Screening crystals that contain mercury for a chosen density

The search covers 15 crystals that contain mercury, looking for a density of 7.22 g/cm³ within 0.20 g/cm³, and each candidate is calculated individually with PET-OMat-S in UPET. Below are the candidates together with their mean atomic mass, which is known already.

| candidate | structure | mean atomic mass (u) |
|---|---|---|
| HgSnTeS | P4/mmm | 120 |
| NaSc3HgSb3As | R3m | 89 |
| Mg4ZnHgAs4 | P3m1 | 66 |
| Y3ScHg4 | Im-3m | 139 |
| HgPb2Te2Se | I4/mmm | 158 |
| CdHg5Te6 | C2 | 157 |
| CdHg5Se6 | C2 | 132 |
| CdHgSeS | P222_1 | 106 |
| Mg5HgTe4Se2 | P3m1 | 83 |
| Zn4HgTe5 | I-4 | 110 |
| Zn5Hg3Te8 | P3m1 | 122 |
| K8ZnHgAs2P2 | Pm | 56 |
| Sr3Hg3As2P | P-6 | 116 |
| ZnCd2Hg2Se5 | Imm2 | 109 |
| Hg2Pd | P4/mmm | 169 |

The choice of candidates is guided by earlier results for crystals that contain mercury, in which a higher mean atomic mass has mostly gone together with a higher density.

1. For the first candidate, CdHg5Te6, the calculated density is 7.75 g/cm³.
2. That is too high, so the next candidate should have a mean atomic mass that is lower: Y3ScHg4, with 139 u. It gives 9.28 g/cm³.
3. This is a step away from the target for Y3ScHg4, which the rule of thumb did not predict, so the mean atomic mass is not the whole story. The search continues with the remaining candidates. As the result lies above the target, the search continues with ZnCd2Hg2Se5, where the mean atomic mass is lower at 109 u, and obtains 6.24 g/cm³.
4. Drawing a straight line through the two most recent results suggests a mean atomic mass near 119 u, so the next candidate is HgSnTeS, with 120 u, which yields 7.18 g/cm³.

This is the one we were after, which ends the search after four runs.